Problem: 11 films that contain phosphorus are candidates for an electron affinity of 1.31 eV, within 0.03 eV. We calculate them one by one with r2SCAN+D4 in the unnamed plane-wave code.

Start from mean nearest-neighbour distance, known for each candidate from earlier calculations.

```
candidate	crystal structure	film	mean nearest-neighbour distance (Å)
Cd2PCl(11-20)	R3m	6.5 Å	2.46
BP(110)	zinc blende	9.6 Å	1.92
AlGaAsP(010)	Cm	17.7 Å	2.37
AlGaIn2P4(010)	Cm	10.1 Å	2.39
AlP(10-10)	wurtzite	16.7 Å	2.33
In3P2N(11-20)	P3m1	3.9 Å	2.28
Ba2Sr2P2O(100)	I4/mmm	9.6 Å	2.77
GaAlP2(11-20)	P3m1	11.7 Å	2.33
Ga2PN(11-20)	P3m1	5.3 Å	2.00
Ga5AsP3N(100)	Imm2	7.5 Å	2.21
In5Sb2P3(11-20)	R3m	4.3 Å	2.58
```

For films that contain phosphorus, earlier results show that those with a larger mean nearest-neighbour distance mostly have a smaller electron affinity, so the choice follows mean nearest-neighbour distance.

The search begins with Ga2PN(11-20), giving 4.25 eV. The result is above the target, so we move to a larger mean nearest-neighbour distance and take Ba2Sr2P2O(100), at 2.77 Å. Result: 1.31 eV. The search ends here: this crystal is the one sought, after two runs.